Target: a volume per atom of 15.558 Å³ for Ti2S3O (Amm2), within 0.020 Å³. To get there, the strain along [010] under uniaxial stress is changed and each run is calculated in CP2K with LDA. Runs can be done only at -1.6, -0.8, 0, +0.8 and +1.6 %.

Beginning with 0 %, the value comes out at 15.726 Å³.

Stretching a crystal usually gives it more volume. With the value too high, that points to -1.6 % as the next setting. Result: 15.555 Å³.

That is within the tolerance of the target, so the search stops here.